**Matching a band gap within crystals that contain tin**

Among 13 crystals that contain tin, one with a band gap of 0.5 eV (tolerance 0.1 eV) is wanted. Candidates are calculated singly with TPSS in VASP. The crystal structures were relaxed beforehand with PBEsol. The mean atomic mass of each candidate is already known:

\begin{tabular}{lr}
\hline
candidate & mean atomic mass (u) \\
\hline
TiSnPb2O6 (P4mm) & 67.70 \\
GeSn2Pb (Pmm2) & 129.31 \\
NiCuAuSn (F-43m) & 109.48 \\
SiGeSn2O8 (Imm2) & 38.84 \\
SiSn (Pmma) & 73.40 \\
BaSn2PbO6 (P4/mmm) & 67.79 \\
Si7Sn (P3m1) & 39.41 \\
TiSnPb2O6 (Amm2) & 67.70 \\
SrSn2PbO6 (P4/mmm) & 62.82 \\
ZrNiSn (half-Heusler) & 89.54 \\
Au2HgSnSe4 (I-42m) & 128.64 \\
KSnAs (P6\_3mc) & 77.58 \\
SnSeO4 (C2/c) & 43.61 \\
\hline
\end{tabular}

Earlier results for crystals that contain tin show that those with a higher mean atomic mass mostly have a smaller band gap. This guides the choice of the next candidate.

For TiSnPb2O6 (Amm2), the first candidate, the calculated band gap is 2.3 eV. Above the target, so the search turns to a higher mean atomic mass. Au2HgSnSe4, at 128.64 u, yields 0.0 eV. A straight line through the two latest results suggests a mean atomic mass of about 115.39 u. The next run is for NiCuAuSn, at 109.48 u, and gives 0.0 eV. The value falls short. ZrNiSn, with a lower mean atomic mass of 89.54 u, is tried next and gives 0.5 eV. This crystal meets the target of 0.5 eV within tolerance, so the search stops.